The question here is which biaxial strain in the (0001) plane gives NaLiS2 (P3m1) an effective electron mass of 0.456 mₑ, to within 0.005 mₑ. Calculations with WC, run in SIESTA, are used to answer it. The geometries come from a prior relaxation with PBEsol, a method other than the one used for the properties. The possible settings for a run are limited to -1.5, -0.75, 0, +0.75 and +1.5 %, so the answer has to be found among these values.

Starting at 0 %, the result is 0.500 mₑ. This is too high. One run does not show which way to move, so a second run is made at +0.75 %. It gives 0.526 mₑ. A linear estimate from the last two points puts the target near -1.27 %, so the run is made at -1.5 %, the closest setting available, and gives 0.458 mₑ. That is within the tolerance, and no further run is needed.

All runs of this procedure are summarised in the following table, in chronological order.

```
strain (%)  electron mass (mₑ)
0                        0.500
0.75                     0.526
-1.5                     0.458
```